ZnCd2C3N6 (C2/m): density against biaxial strain in the (010) plane

For ZnCd2C3N6 (C2/m), the density should be 4.47 g/cm³, within 0.01 g/cm³. Which biaxial strain in the (010) plane gives this? optB88-vdW calculations in CP2K are used to find out. We can run the calculation at -1, 0, +1 and +2 % only.

First run: +2 %. Result: 4.38 g/cm³. The result is too low. Recall that stretching a crystal usually lowers its density. We therefore try +1 % and get 4.43 g/cm³. From the last two runs, a straight line puts the target at about +0.2 %. The nearest setting is 0 %. There we get 4.47 g/cm³. This meets the target 4.47 g/cm³. No further runs are needed.